The aim was to find, among 15 crystals that contain nitrogen, one whose transverse speed of sound is 3.981 km/s to within 0.090 km/s. I used LDA in GPAW and calculated one candidate at a time. I start from the volumes per atom obtained in earlier calculations, which the table below gives for each candidate.

```
candidate	volume per atom (Å³)
CrN (rock salt)	8.0
ScAlGaN3 (P3m1)	9.4
YScN2 (P4/mmm)	12.5
Au4BrN (P-43m)	21.9
TiN (rock salt)	9.1
BaTaNO2 (P4/mmm)	13.3
Zr4PN3 (Pm-3m)	13.1
GaN (zinc blende)	11.5
TiIn3N4 (Pm-3m)	11.6
Ca3AsN (Pm-3m)	20.2
Ti3InN4 (Pm-3m)	9.9
ScInN2 (P4/mmm)	11.5
ScGaN2 (R-3m)	10.1
ZrHfN2 (P4/mmm)	11.3
Li4Zn4PN3 (P-43m)	10.5
```

For crystals that contain nitrogen, earlier results indicate that a larger volume per atom mostly goes with a smaller value of transverse speed of sound, and I chose the candidates with this in mind. For the first candidate, Zr4PN3, the transverse speed of sound is 4.471 km/s. That is too high, so I turned next to a crystal with a larger volume per atom: BaTaNO2, whose volume per atom is 13.3 Å³. It gives 3.936 km/s. This crystal meets the target of 3.981 km/s, and I ended the search here.